We search for the share of Ca replaced by Ba that brings the density of CaS (rock salt) to 4.00 g/cm³ within 0.09 g/cm³, using PBEsol in VASP. Runs are available at 0, 25, 50, 75 and 100 % and at no other setting.

The search begins at 100 %, which gives 4.43 g/cm³.
The opening run at the edge of the range returns a value above the target. That leaves settings on one side only, and 75 % comes next, with a result of 4.04 g/cm³.
With this the search reaches 4.00 g/cm³ within the tolerance and stops.